We ask at which biaxial strain in the (0001) plane the volume per atom of In6Sb2As3P (P3m1) reaches 24.817 Å³, within 0.050 Å³, and answer with SevenNet-0 calculations in SevenNet. Runs are available at -2.4, -1.2, 0, +1.2 and +2.4 % and at no other setting, so the answer must be one of these.

At 0 %, our first run yields 25.029 Å³. The value so far is too high. Since stretching a crystal usually gives it more volume, we move to -1.2 %, which gives 24.783 Å³. That value lies close enough to the target, 24.817 Å³, and we stop after two runs.